### A screen of sheets that contain chlorine for a chosen ionisation energy

Among 15 sheets that contain chlorine, one with an ionisation energy of 8.76 eV, within 0.10 eV, was searched for by calculating candidates one by one with HSE06 in VASP. Prior to these calculations, all structures were relaxed with PBE+D3(BJ). Below, the candidates are listed together with their band gap, taken from earlier calculations.

```
candidate	form	band gap (eV)
Al2Cu2Bi2S3Cl8	2 layers	2.263
AlCl3	2 layers	6.795
YScCl6	single layer	5.747
CuCl	3 layers	3.782
MgCdBr2Cl2	single layer	4.922
CuTe2Cl	2 layers	1.414
InClO	single layer	4.141
MgCdCl4	single layer	5.692
Bi2PICl2	2 layers	1.608
InAgCl4	2 layers	3.378
HfTiN2Cl2	2 layers	2.189
Bi4BrCl3O4	2 layers	3.466
CdCl2	turned 180°, Cl over Cl	5.229
MgZnCl4	2 layers	6.028
ZrNCl	2 layers	2.856
```

Guided by earlier results for sheets that contain chlorine, candidates were chosen on the basis that a larger band gap mostly goes with a higher ionisation energy among them. Starting with Bi4BrCl3O4, we obtain an ionisation energy of 8.06 eV. With the value below the target, we turned to InClO, whose band gap is larger at 4.141 eV, giving 8.72 eV. The search among crystals stopped here, with the sought crystal identified after two runs.